This memo describes a search for the strain along [001] under uniaxial stress at which Zr2HfTiO8 (P-42m) has a transverse strain of 0.225 %, with a tolerance of 0.050 %. The calculations use SevenNet-l3i5 in SevenNet. Only the following settings can be evaluated: -1.5, -0.75, +0.75 and +1.5 %.

The first run, at −1.5 %, gives 0.450 %. The value so far is too high. Since a crystal that is stretched in one direction usually shrinks across it, the next run uses −0.75 %, which gives 0.225 %. This satisfies the tolerance, and the search is concluded.